Biaxial strain in the (001) plane needed for the target strain normal to the plane of HfH2 (I4/mmm)

We look for the biaxial strain in the (001) plane at which HfH2 (I4/mmm) has a strain normal to the plane of 2.3 %, within 0.2 %. All runs use PBEsol in the unnamed code. Calculations can be run at -1.6, -0.8, +0.8 and +1.6 % and at no other settings.

Run 1 at -0.8 % gives 1.1 %. It is known that a crystal that is stretched in a plane usually gets thinner across it. With the value too low, the next setting is -1.6 %, and it gives 2.4 %. That lies within tolerance of the target of 2.3 %. The search ends after two runs.